The electronic permittivity of SnO2 (I4_1/amd) is to be brought to 4.275, within 0.007, by choosing the biaxial strain in the (001) plane. Calculations use revPBE+D3(BJ) in the unnamed plane-wave code. Only the settings -1.2, 0, +1.2 and +2.4 % are available for calculation.

Starting at +2.4 %, the result is 4.324. At the starting setting, which lies at one end of the range, the value came out too high. All remaining candidates lie on one side of this setting. Of these, 0 % was run next. Its result is 4.222. Drawing a straight line through the last two runs gives about +1.2 %. At +1.2 %, the nearest available setting, the result is 4.272. This is within the tolerance. The search is complete.